### Target effective electron mass among crystals of four elements

The search covers 16 crystals of four elements. Effective electron mass is calculated successively with AK13 in VASP until a value within 0.030 mₑ of 0.158 mₑ is found. Structure relaxation was carried out with r2SCAN prior to the calculations reported here. The band gap of each candidate is known from earlier calculations:

```
candidate     structure  band gap (eV)
Al2CuAgO4         P-6m2            1.4
BeAg2SnS4           I-4            1.9
AlGa3InN5           R3m            1.5
MgSnAsP      I2_12_12_1            2.0
Zn2SiGeP4           I-4            1.9
AlGa3InSb5          R3m            0.4
AlGa3InAs5          R3m            1.0
BeAu2SnS4           I-4            0.8
LiAl2AgO4         P-6m2            2.9
MgPbAsP      I2_12_12_1            0.9
MgSiAsP      I2_12_12_1            2.5
Lu4Cu4Se7S         Imm2            2.0
SrAl2Ge2O8          P-3            5.9
YScAl2N4           P2/m            1.3
Al7Sb2As2P3         R3m            1.4
In4Cu4Se7S         Imm2            0.5
```

Earlier results for crystals of four elements show that those with a larger band gap mostly have a larger effective electron mass. This guides the choice of candidates.

The first candidate is Zn2SiGeP4. Its effective electron mass is 0.599 mₑ. Too high. Next candidate with a smaller band gap: MgPbAsP (0.9 eV), result 0.163 mₑ. This crystal is the one that was looked for.